This report tracks a search among 14 crystals that contain silicon for a density of 3.15 g/cm³ within 0.30 g/cm³, using PBE in CP2K, one candidate per run.

The mean atomic mass is available for all candidates:

| candidate | structure | mean atomic mass (u) |
|---|---|---|
| Si3SnO8 | C2/m | 27.6 |
| Co2NiPtSi4 | Pm | 60.5 |
| SiGePb2O8 | Cmm2 | 53.6 |
| SiAs2O7 | P2_1/c | 29.0 |
| SiGe4Sn | Imm2 | 72.9 |
| Si6GeSn | P-42m | 45.0 |
| TaSi | I-4m2 | 104.5 |
| Re2Si | I4/mmm | 133.5 |
| Si2N2O | Cmc2_1 | 20.0 |
| NbSiC2 | P6_3mc | 36.3 |
| YNbSiGeO8 | I-4m2 | 34.2 |
| Co2SiGe | Pmn2_1 | 54.6 |
| Si3C2 | Cm | 21.7 |
| Ta3Ni3SiGe2 | P-6 | 99.1 |

In earlier results for crystals that contain silicon, the density is mostly higher where the mean atomic mass is higher. This is used to pick candidates.

We start with Si2N2O. Its density comes out as 2.75 g/cm³. Since the value is too low, we pick Si3C2, whose mean atomic mass is higher at 21.7 u. The result is 3.02 g/cm³. Si3C2 meets the target with 3.02 g/cm³, after two runs.